The question is at which pressure the basal-plane lattice thermal conductivity at 300 K of LiCoO2 (R-3m) reaches 44 W/(m K), within 1 W/(m K). I answered it with PBEsol calculations in Quantum ESPRESSO 7.5. You can't pick an arbitrary value here. Runs are possible only at 0, 1.5, 3 and 6 GPa.

Starting at 0 GPa, the run gives 39 W/(m K). Too low on the first try, and that try was already at one end of the range. So the remaining candidates all lie on one side, and the next run uses 3 GPa, giving 45 W/(m K). The result is within the tolerance around the target, which ends the search after two runs.